This search looked for a density of 7.032 g/cm³, within 0.100 g/cm³, among 10 crystals of space group P-6m2 that contain silicon. The density was computed candidate by candidate with PBE in Quantum ESPRESSO. Known values of the mean atomic mass for the candidates were as follows.

| candidate | mean atomic mass (u) |
|---|---|
| V6AlSiC4 | 34 |
| Hf6AlSiC4 | 98 |
| MgIn2SiO6 | 38 |
| ZrTiSi2 | 49 |
| Sc2CuSiN4 | 30 |
| Sc2CrSiN4 | 28 |
| SiGe | 50 |
| MgGa2SiO6 | 29 |
| Ti4PdSi | 54 |
| MgAl2SiO6 | 20 |

The search drew on earlier results for crystals of space group P-6m2 that contain silicon, in which a higher mean atomic mass mostly coincided with a higher density.

The first candidate was MgAl2SiO6, with a calculated density of 3.403 g/cm³. Since the value fell short of the target, Ti4PdSi was chosen for its higher mean atomic mass of 54 u. Its result was 5.673 g/cm³. Too low. A higher mean atomic mass was sought, and Hf6AlSiC4, at 98 u, gave 10.808 g/cm³. After three runs, no crystal was found. The results and the search rule placed the mean atomic mass of the wanted crystal between 54 u and 98 u, and none of the remaining candidates lay in that interval. The nearest value came from Ti4PdSi, with 5.673 g/cm³.